This study addressed the share of Ga replaced by Al required for a band gap of 1.019 eV in GaInSe2 (Cm), within 0.020 eV. The band gap was calculated with PBE+D3(BJ) using Quantum ESPRESSO. Only the settings 0, 33.3, 66.7 and 100 % were available for the calculations.

The starting point was 100 %, with a result of 1.154 eV. With the first result too high at an end of the available range, all remaining candidates lay on a single side. 66.7 % was tried next and gave 1.011 eV. This value fell within the tolerance, so the search was concluded after two runs.